Out of 12 crystals that contain copper, one with a bulk modulus of 135 GPa is wanted, within 3 GPa. The bulk modulus of each candidate is calculated separately, with EAM in LAMMPS 22 Jul 2025.

From earlier calculations, the mean nearest-neighbour distance is already known for each candidate. The values are as follows.

```
candidate    structure  mean nearest-neighbour distance (Å)
Cu3Ag3Au2         P4mm                               2.6944
Al5Cu             C2/m                               2.8018
Al2CuAg            R3m                               2.7377
NiCu            P4/mmm                               2.5149
CoCu2Ag            R3m                               2.5714
CuAu7             C2/m                               2.7879
Fe5Co6CuPt2       P4mm                               2.4471
CoCu5Ag2          P3m1                               2.5806
Cu4Ag5          I4/mmm                               2.6704
CoNi2Cu2           R3m                               2.4984
CoCuAg            P3m1                               2.5840
Cu7Pd             Pmm2                               2.5504
```

Earlier results for crystals that contain copper show that those with a larger mean nearest-neighbour distance mostly have a lower bulk modulus. This guides the choice of candidates. We start with NiCu, which gives 145 GPa. Since the value is too high, the next choice is Cu7Pd, with a larger mean nearest-neighbour distance of 2.5504 Å. The result is 134 GPa. This is the crystal the search was looking for.